The aim is to find the pressure at which the lattice parameter c of YTaO4 (P-4m2) reaches 5.2615 Å, within 0.0040 Å. This is determined from PBEsol calculations in GPAW. Only the following settings can be computed: 0, 1.5, 3, 4.5 and 6 GPa.

A first run at 1.5 GPa yields 5.2997 Å.

The last result is too high. Given that pressure usually shortens the lattice parameters, the search moves to 3 GPa. This setting yields 5.2800 Å.

From a straight line through the two latest points, the target lies at about 4.4 GPa. At 4.5 GPa, the nearest setting, the result is 5.2615 Å.

This is within the tolerance, and the search ends here.